### Selecting films with (11-20) faces by ionisation energy

Among 13 films with (11-20) faces, the one sought has an ionisation energy of 6.1 eV, allowing 0.1 eV. Its ionisation energy is obtained candidate by candidate with r2SCAN in the unnamed plane-wave code. The crystal structures had been relaxed with PBE before these calculations.

Below, the band gap of each candidate is given as found in earlier calculations.

\begin{tabular}{lrrr}
\hline
candidate & crystal structure & film & band gap (eV) \\
\hline
MgZnCdO3(11-20) & P3m1 & 4.7 Å & 1.505 \\
AlInO3(11-20) & R3m & 8.2 Å & 1.940 \\
HgSnCO(11-20) & R3m & 10.9 Å & 0.546 \\
ZnCdTeSe(11-20) & R3m & 19.7 Å & 1.454 \\
AlGa2In2As5(11-20) & R3m & 6.3 Å & 0.682 \\
Si2Ge5C3(11-20) & R3m & 6.9 Å & 0.282 \\
CdHgS2(11-20) & P3m1 & 8.4 Å & 1.639 \\
ZnCdSe2(11-20) & R3m & 4.2 Å & 2.491 \\
ZrCdSeC(11-20) & P3m1 & 6.0 Å & 1.279 \\
In5As4N(11-20) & R3m & 8.5 Å & 0.795 \\
AlAgTe2(11-20) & R-3m & 8.2 Å & 2.457 \\
In2SbP(11-20) & P3m1 & 17.8 Å & 0.432 \\
CdSnTe3(11-20) & R3m & 8.9 Å & 0.960 \\
\hline
\end{tabular}

Within films with (11-20) faces, earlier results link a larger band gap to a higher ionisation energy in most cases, which guides the choice of candidates. Si2Ge5C3(11-20) comes first. Its ionisation energy is 4.7 eV. Since the result falls short of the target, MgZnCdO3(11-20) follows, its band gap being larger at 1.505 eV. The result is 5.6 eV. The last two points, taken on a straight line, suggest a band gap of about 2.184 eV. The best remaining match is AlInO3(11-20), with 1.940 eV, and its result is 6.7 eV. Joining the two latest results by a straight line points to a band gap of roughly 1.703 eV. CdHgS2(11-20), with 1.639 eV, is nearest among those left and yields 6.2 eV. This crystal matches the target of 6.1 eV and is the one that was looked for. The search ends after four runs.